The goal was to identify which of 12 crystals of three elements has a volume per atom of 16.65 Å³ to within 0.80 Å³. For this purpose, the volume per atom was calculated with r2SCAN in VASP, one candidate after another.

For all candidates, the mean atomic mass is available in advance and is summarized below.

```
candidate     structure  mean atomic mass (u)
Ag2Sb8O21          C2/m                    49
Fe2Ni4Ir3          Imm2                   103
Nb2PtW             Amm2                   141
LiCO2            P2_1/c                    13
KAgO       half-Heusler                    54
LaAlGe           P4/nmm                    80
NbCo2Ir          P4/mmm                   101
AgInTe2         P-42_1m                   119
Sr4IBr7              Cm                    86
VTl3Se4           I-43m                   122
Ge3PbO8            Immm                    46
CrCuS2              R3m                    45
```

Among crystals of three elements, earlier results indicate that a higher mean atomic mass is mostly accompanied by a larger volume per atom. This relation was used to select the next candidate.

1. For the first candidate, Sr4IBr7, we obtain a volume per atom of 39.38 Å³.
2. The value exceeds the target, and we therefore selected LiCO2, whose mean atomic mass of 13 u is lower. Its calculation gives 9.24 Å³.
3. A straight line through the last two results puts the target at a mean atomic mass of about 31 u. Of the candidates left, CrCuS2 comes nearest, with 45 u. It gives 16.33 Å³.

This crystal is therefore the one sought, and the search ended after three runs.